Using PET-OMAD-S in UPET 0.3.1, we calculate the transverse speed of sound of 11 crystals of space group P2/m one by one until a value of 4.0 km/s, within 0.1 km/s, is found.

The table below gives the known mean atomic mass for every candidate.

| candidate | mean atomic mass (u) |
|---|---|
| Nb3Ag | 96.65 |
| NbMo3 | 95.19 |
| Hf3CN2 | 95.92 |
| Si5Sn | 43.19 |
| YSc5N6 | 33.14 |
| ZrHf2TiN4 | 69.01 |
| Zr2HfTiN4 | 58.10 |
| Y6ScAlN8 | 44.84 |
| TaW3Si8 | 79.76 |
| Ag3AuSn4 | 124.43 |
| Ti3TaNb2C6 | 48.54 |

Among crystals of space group P2/m, a higher mean atomic mass mostly goes with a lower transverse speed of sound, according to earlier results. The search uses this trend.

For Nb3Ag, the first candidate, the transverse speed of sound comes out as 2.1 km/s.

Being below the target, the result calls for a lower mean atomic mass. The next candidate, Ti3TaNb2C6 at 48.54 u, gives 4.5 km/s.

Drawing a straight line through the last two points gives a mean atomic mass of about 58.56 u for the target. Zr2HfTiN4, with 58.10 u, is the nearest of those left and gives 4.0 km/s.

This matches the target of 4.0 km/s, so the search ends with this crystal.